### Choice of biaxial strain in the (001) plane for a target minimum direct gap of KLaSn2O6 (P4/mmm)

The minimum direct gap of KLaSn2O6 (P4/mmm) should reach 2.01 eV, within 0.02 eV. The biaxial strain in the (001) plane needed for this is found by revTPSS calculations in VASP 6.6.1. Before the calculations, each structure was relaxed with r2SCAN. The available settings are limited to 0, +1, +2 and +3 %.

Starting at 0 %, the result is 2.31 eV. With the value of the first run too high at the extreme setting, the search can proceed in one direction only. It continues with +2 %, giving 2.00 eV. The result is within tolerance, which ends the search after two runs.